## Determination of the biaxial strain in the (100) plane yielding a specified mean nearest-neighbour distance for SiGeO4 (P-42_1m)

For SiGeO4 (P-42_1m), the biaxial strain in the (100) plane that brings the mean nearest-neighbour distance to 1.8161 Å within 0.0020 Å was sought through calculations with PBEsol in GPAW. Calculations can be performed only at the following settings: -2.4, -1.2, 0, +1.2 and +2.4 %.

A first run was made at 0 % and gave 1.8006 Å. The result up to this point was too low. This, together with the fact that stretching a crystal usually moves its atoms apart, led to +2.4 % being calculated next, and 1.8233 Å was obtained. By a linear estimate, the target is reached at about +1.6 %. The run at the nearest setting, +1.2 %, yielded 1.8121 Å. No setting was found to meet the target. Results for +1.2 % and +2.4 %, which are adjacent among the available settings, enclose 1.8161 Å, yet both lie outside the tolerance. Linear interpolation places the target near +1.6 %. The closest result, 1.8121 Å, was obtained for +1.2 %.